Using PBE in GPAW 26.7.0, we search for the pressure at which the lattice parameter c of Al3Cu3Ir2 (P-6m2) equals 7.59 Å within 0.01 Å. Keep in mind that runs exist for 0, 2, 4 and 6 GPa only.

Starting at 2 GPa, we obtain 7.65 Å.

At this point the result is too high, and pressure usually shortens the lattice parameters. The search therefore continues with 4 GPa, which yields 7.62 Å.

A straight line through the last two runs reaches the target at about 6.0 GPa. The nearest available setting is 6 GPa, which gives 7.59 Å.

This is within the tolerance, so the search ends here.